Pressure needed for a chosen density in Sn (diamond)

This entry tracks a search for the pressure that brings the density of Sn (diamond) to 6.194 g/cm³, within 0.030 g/cm³, using LDA calculations in GPAW. Calculations are available only at the following settings: 0, 1.5, 3 and 6 GPa.

A first calculation at 0 GPa yields 5.868 g/cm³. The value so far is too low. Since pressure raises the density, the next setting to try is 1.5 GPa, which gives 6.051 g/cm³. From the last two runs, a linear estimate places the target at about 2.7 GPa. At 3 GPa, the closest available setting, the result is 6.214 g/cm³. That is close enough to the target of 6.194 g/cm³, and the search ends.

Each run discussed above appears in the table below, in the order it was performed.

| pressure (GPa) | density (g/cm³) |
|---|---|
| 0 | 5.868 |
| 1.5 | 6.051 |
| 3 | 6.214 |